Search among crystals that contain indium for a given band gap

Which of 10 crystals that contain indium has a band gap of 1.207 eV, within 0.050 eV? The band gap is calculated for one candidate at a time with LDA in VASP.

Earlier calculations give the mean nearest-neighbour distance of every candidate, as set out in the following table.

```
candidate,structure,mean nearest-neighbour distance (Å)
In5BN6,P31m,1.892
InCuTe2,P4/mmm,2.860
InCuAgSn,P3m1,2.580
ScInSe2,I4/mcm,2.745
InS,R3m,2.501
YGaInN3,Cm,2.031
GaIn2P3,Cc,2.401
InAuSn,Cm,2.817
AlIn3As3N,P3m1,2.380
In3Au2Pd2Sn,Amm2,2.751
```

In earlier results for crystals that contain indium, those with a larger mean nearest-neighbour distance have mostly shown a smaller band gap. The search makes use of this.

The search begins with In3Au2Pd2Sn, which gives 0.000 eV. The value lies below the target, so YGaInN3, whose mean nearest-neighbour distance of 2.031 Å is smaller, is calculated next, giving 1.786 eV. A straight line through the last two results puts the target at a mean nearest-neighbour distance of about 2.264 Å. Of the candidates left, AlIn3As3N comes nearest (2.380 Å), and it gives 0.000 eV. The search ended without a match. On the results so far and the rule that guided the search, the wanted crystal should have a mean nearest-neighbour distance between 2.031 Å and 2.380 Å, but none of the untried candidates falls within that range. The closest result was that of YGaInN3, at 1.786 eV.